Among 11 crystals that contain carbon, we looked for a minimum optical phonon frequency of 143.16 cm⁻¹, within 5.00 cm⁻¹. The minimum optical phonon frequency was computed with PBE+D3 in CP2K for one candidate at a time. We list below the mean nearest-neighbour distance of each candidate. The values come from earlier calculations.

```
candidate,mean nearest-neighbour distance (Å)
Si2Ge3C (Imm2),2.224
ZnSnSeC (I2_12_12_1),2.228
Ge2CO2 (I-4m2),1.857
SiC (R-3m),1.756
GePbCS (P3m1),2.311
SiSnC2 (R3m),1.828
Sn6C5 (C2/m),2.383
SiSn3C4 (P-43m),2.033
GeSn3C2 (Imm2),2.289
GePb3C2 (Imm2),2.397
GePbC2 (P-4m2),2.090
```

Among crystals that contain carbon, a larger mean nearest-neighbour distance mostly goes with a lower minimum optical phonon frequency, according to earlier results. This trend guided the search.

The first candidate is ZnSnSeC. Its minimum optical phonon frequency is 74.48 cm⁻¹.

To raise the result, we chose SiSn3C4, whose mean nearest-neighbour distance is smaller (2.033 Å). This gives 142.17 cm⁻¹.

This is the crystal that was sought.